## The density of NbMoN2 (P-3m1) as a function of the strain along [0001] under uniaxial stress

To determine the strain along [0001] under uniaxial stress at which NbMoN2 (P-3m1) attains a density of 8.889 g/cm³, within 0.009 g/cm³, a series of PBEsol calculations was carried out in Quantum ESPRESSO. Calculations are available only at -3, -2, -1 and 0 %, so the search is confined to these settings.

The search begins at −1 %, where the value is 8.906 g/cm³. Because stretching a crystal usually lowers its density, a result that is too high points to the side of the range where 0 % lies, and the run at that setting gave 8.862 g/cm³. Between −1 % and 0 %, two adjacent settings among those available, the result passes through the target of 8.889 g/cm³ without either one falling within the tolerance. Of these, −1 % is closer, at 8.906 g/cm³, and linear interpolation suggests the target would be met at about −0.6 %.